The task was to find the pressure at which the mean nearest-neighbour distance of CdS (zinc blende) reached 2.4896 Å, within 0.0050 Å. This was determined with Stillinger-Weber calculations in LAMMPS. Runs were possible only at 0, 1, 2 and 4 GPa.

A first calculation at 0 GPa returned 2.5266 Å. It was known that pressure usually brings the atoms closer together. As the current value was too high, the search moved to 1 GPa, which gave 2.5132 Å. By linear estimate from the two latest runs, the target lay near 2.8 GPa. The next run used 2 GPa and gave 2.5004 Å. The step had not gone far enough. Going on to 4 GPa gave 2.4764 Å. Although 2.4896 Å fell between the results for 2 GPa and 4 GPa, neither was within the tolerance, and these two settings were adjacent. The closest run was 2 GPa, which gave 2.5004 Å. By linear interpolation, the target corresponded to about 2.9 GPa.

The runs described above are listed below in the order in which they were carried out.

| pressure (GPa) | mean nearest-neighbour distance (Å) |
|---|---|
| 0 | 2.5266 |
| 1 | 2.5132 |
| 2 | 2.5004 |
| 4 | 2.4764 |